I wanted to find the biaxial strain in the (100) plane at which CoNiCu (I4mm) had a density of 9.123 g/cm³, to within 0.020 g/cm³, and ran PET-OMat-S calculations in UPET to find it. The set of settings open to calculation was -2, -1, 0, +1 and +2 %, and nothing else.

The starting point was 0 %, and the run there gave 8.998 g/cm³. With the result too low, I used the fact that stretching a crystal usually lowers its density to pick the side of the next step. -2 % gave 9.217 g/cm³. The last two runs, joined by a straight line, pointed to about -1.1 %. The closest setting I could use was -1 %, and it gave 9.111 g/cm³. With that run inside the tolerance, the search was complete after three runs.